## Searching among crystals of two elements for a particular band gap

Which of 9 crystals of two elements has a band gap of 1.2 eV, within 0.1 eV? I calculated the band gap with RPBE+D3(BJ) in VASP, one candidate at a time. The mean atomic mass is already known for all candidates, as listed here:

| candidate | structure | mean atomic mass (u) |
|---|---|---|
| AlRu | CsCl type | 64 |
| ZnS | zinc blende | 49 |
| BN | R3m | 12 |
| HgTe | zinc blende | 164 |
| Ga4S | Pm-3m | 62 |
| AlAs | zinc blende | 51 |
| CuI | zinc blende | 95 |
| CdTe | zinc blende | 120 |
| HfC | rock salt | 95 |

In earlier results for crystals of two elements, a higher mean atomic mass is mostly paired with a smaller band gap. I used that pattern to decide which candidate to try.

I began with HgTe and got 0.0 eV.

The result is below the target, so I picked CdTe, whose mean atomic mass is lower at 120 u. It gives 1.2 eV.

So this is the crystal the search was meant to find.